## Finding the pressure that gives Sb (R-3m) the wanted Debye temperature

The goal is a Debye temperature of 222.9 K, within 0.5 K, for Sb (R-3m). The setting to adjust is the pressure, and each run uses PBEsol in VASP 6.6.1. Keep in mind that calculations are possible at 0, 0.5, 1 and 2 GPa only.

At 0 GPa, the first run gives 218.6 K. Since the starting setting was an extreme one and its result came out too low, the search can only move in one direction. Trying 1 GPa gives 224.1 K.

The target lies between the results at 0 GPa and 1 GPa, so the next run is at 0.5 GPa, between the two. It gives 221.4 K. The search ends without a match. The settings 0.5 GPa and 1 GPa are next to each other among those available, and 222.9 K falls between their results, but neither result is within the tolerance. The nearest is 1 GPa at 224.1 K, and a linear interpolation puts the target at roughly 0.78 GPa.